Exercise: which of 9 crystals that contain indium has a band gap of 2.1 eV, within 0.1 eV? The band gap is calculated with r2SCANh in VASP, one candidate at a time. The atomic positions and cells had already been relaxed with PBE+D3(BJ).

For every candidate we already know the mean atomic mass. The table gives it.

| candidate | structure | mean atomic mass (u) |
|---|---|---|
| GaInTe2 | P-6m2 | 109.94 |
| Ga3InSeS3 | P3m1 | 62.39 |
| Al2Ga9InSe3S9 | P31m | 55.07 |
| In4Se3S | P-6m2 | 91.03 |
| In2TeSe | R3m | 109.05 |
| AlGa9In2Se3S9 | P31m | 58.73 |
| GaIn3Se2S2 | P3m1 | 79.53 |
| In2SeS | R3m | 85.17 |
| In4Se3S | P3m1 | 91.03 |

Among crystals that contain indium, a higher mean atomic mass mostly goes with a smaller band gap. This is known from earlier results, and it guides our choice.

The search begins with AlGa9In2Se3S9, which gives 2.3 eV. This is too high. So we pick a crystal with a higher mean atomic mass: Ga3InSeS3, with 62.39 u. It gives 2.1 eV. So this is the crystal we wanted. The search took two runs.